The search covers 11 crystals of space group P4/nmm and looks for an elastic constant C12 of 183.7 GPa, allowing 5.0 GPa. Candidates are calculated singly with PBEsol, using the unnamed code.

For each candidate, the mean nearest-neighbour distance is known from previous calculations. The values are as follows.

| candidate | mean nearest-neighbour distance (Å) |
|---|---|
| MoSiGe | 2.60 |
| TiV2N | 2.10 |
| VWN | 2.09 |
| HfSiS | 2.58 |
| Gd2BiN | 2.50 |
| NaMgP | 2.69 |
| ZrVN | 2.09 |
| TiRuGe | 2.58 |
| LaMnAs | 2.61 |
| LaAgSb2 | 3.00 |
| ThSeO | 2.62 |

Among crystals of space group P4/nmm, earlier results show that those with a larger mean nearest-neighbour distance mostly have a lower elastic constant C12. This guides the choice of the next candidate. The search starts with MoSiGe, and the calculation gives 118.3 GPa. This is too low, so the next candidate should have a smaller mean nearest-neighbour distance. The choice is Gd2BiN, whose mean nearest-neighbour distance is 2.50 Å, and it gives 90.9 GPa. For Gd2BiN the value moved away from the target, which the rule of thumb did not predict. The mean nearest-neighbour distance therefore does not decide the outcome alone, and the search continues. Since the result lies below the target, a crystal with a smaller mean nearest-neighbour distance is taken next: TiV2N, at 2.10 Å, which gives 178.8 GPa. This crystal satisfies the target within the tolerance, which ends the search after three runs.